This memo sets out a search among 15 crystals that contain tin for a maximum zone-centre phonon frequency without LO shift of 655.1 cm⁻¹ within 20.0 cm⁻¹, calculating one candidate at a time with PET-OMat-S in UPET 0.3.1. Previous calculations provide the mean nearest-neighbour distance for each candidate, as follows.

\begin{tabular}{lrr}
\hline
candidate & structure & mean nearest-neighbour distance (Å) \\
\hline
SnO2 & C222\_1 & 1.9531 \\
MgSnBiP & I2\_12\_12\_1 & 2.6618 \\
Si7Ge3SnC5 & Pm & 2.0273 \\
Sn3P2S3 & P-62m & 2.6237 \\
Ni4AgSn2Sb & I4/mmm & 2.5781 \\
Ni4CuAgSn2 & Pm & 2.5968 \\
Sn7Te3Se3S & Cm & 2.8976 \\
La2Ni2Sn & P4/mbm & 2.8121 \\
Cu2AuSn & P3m1 & 2.6321 \\
AgPd2Sn2 & P3m1 & 2.7414 \\
Hf3Sn3N8 & R-3m & 2.1355 \\
HfSnS4 & Imma & 2.5674 \\
CuAg4PdSn2 & Pm & 2.8572 \\
NiAu3Sn4 & P2/m & 2.7040 \\
Sc3SnB & Pm-3m & 2.5210 \\
\hline
\end{tabular}

For crystals that contain tin, previous results indicate that the maximum zone-centre phonon frequency without LO shift is mostly lower where the mean nearest-neighbour distance is larger. The choice of the next candidate follows this trend. Sn7Te3Se3S was calculated first and gives 176.7 cm⁻¹. The value falls short of the target. We therefore moved to Sc3SnB, whose mean nearest-neighbour distance is smaller at 2.5210 Å, and obtained 494.9 cm⁻¹. This is below the target, so a crystal with a smaller mean nearest-neighbour distance was chosen next: Hf3Sn3N8, whose mean nearest-neighbour distance is 2.1355 Å. It gives 771.7 cm⁻¹. Outcome: no match found. The guiding rule, taken together with the results so far, places the mean nearest-neighbour distance of the required crystal between 2.1355 Å and 2.5210 Å. No untried candidate lies in that interval. Closest result recorded: Hf3Sn3N8, with 771.7 cm⁻¹.